This entry determines the strain along [100] under uniaxial stress at which the density of Fe2Co3Pt3 (P4mm) reaches 13.950 g/cm³, within 0.004 g/cm³, using PET-OMat-S calculations in UPET. Calculations are available only at the following settings: -1, -0.5, 0, +0.5 and +1 %.

The first run, at −0.5 %, gives 13.961 g/cm³.

It is known that stretching a crystal usually lowers its density. With the current value too high, the next run uses +0.5 % and yields 13.919 g/cm³.

Between −0.5 % and +0.5 % the target must be crossed. At 0 %, in that interval, the result is 13.941 g/cm³.

The search ends without a match. The target of 13.950 g/cm³ falls between the results for −0.5 % and 0 %, two neighbouring settings, and neither is within the tolerance. 0 % is closer, with 13.941 g/cm³, and a straight line between the results meets the target at about −0.22 %.